One candidate at a time, the minimum direct gap of 10 crystals that contain beryllium is calculated with PBE in Quantum ESPRESSO 7.5 until one comes to 3.1 eV, within 0.1 eV.

The volume per atom of each candidate is known from previous calculations:

| candidate | structure | volume per atom (Å³) |
|---|---|---|
| LiBeAs | P4/nmm | 14.508 |
| LiBeBi | P4/nmm | 19.181 |
| YBe2N2Cl | P-6m2 | 11.893 |
| BeS | zinc blende | 14.489 |
| BaBeS4 | P2_1/c | 22.176 |
| BeCd2HgSe4 | Pm | 26.366 |
| Be3Cd3Se2S4 | P3m1 | 20.980 |
| Be4Se3S | P-43m | 16.600 |
| BeSiN2 | I-42d | 8.479 |
| Li2Be2SiS | P4mm | 13.623 |

Earlier results for crystals that contain beryllium show that those with a larger volume per atom mostly have a smaller minimum direct gap. This guides the choice.

Starting with LiBeBi gives a minimum direct gap of 0.5 eV.

The result falls short of the target. Next is a crystal with a smaller volume per atom, YBe2N2Cl (11.893 Å³), which gives 1.6 eV.

The value is below the target, so BeSiN2 comes next. Its volume per atom, 8.479 Å³, is smaller, and its result is 3.6 eV.

Outcome: none. Interval for the volume per atom, from the results and the search rule: 8.479 Å³ to 11.893 Å³. Untried candidates in that interval: none. Closest result: BeSiN2, 3.6 eV.